At which biaxial strain in the (001) plane does Mg4TeO7 (F-43m) have a volume per atom of 13.17 Å³? A deviation of up to 0.02 Å³ is accepted. The search uses PBEsol calculations run in VASP 6.6.1. Calculations can be performed at -3.6, -2.4, -1.2 and 0 % and at no other setting.

The first run is made at 0 %. It gives 13.25 Å³. Status: the value is too high. Known relation: stretching a crystal usually gives it more volume. Next setting: −2.4 %. Result: 13.05 Å³.

A linear estimate from the last two runs gives about −1.0 %. The closest setting available is −1.2 %. The run there gives 13.17 Å³. The tolerance is met. The search concludes with three runs in total.